# Si (diamond): setting the ionisation energy by thickness of a hydrogen-capped film with (111) faces

Our goal here: an ionisation energy of 5.13 eV for Si (diamond), within 0.01 eV, by choosing the right thickness of a hydrogen-capped film with (111) faces. All runs are done with HSE06 in VASP 6.6.1. Before running these calculations, we relaxed all structures with PBE. Runs can only be done at the following settings: 9.5, 12.6, 15.8 and 19 Å.

Starting at 19 Å, we obtain 5.10 eV. The first run, at the outermost setting, gave a value that is too low. With that, the search can only move in one direction. Next comes 12.6 Å, with a result of 5.17 eV. The runs at 12.6 Å and 19 Å bracket the target. We go to 15.8 Å, between them, and get 5.13 eV. This is within the tolerance of the target, so the search stops here.

To keep track of what was done, the runs are summarised here in the order they were made.

```
thickness (Å)	ionisation energy (eV)
19	5.10
12.6	5.17
15.8	5.13
```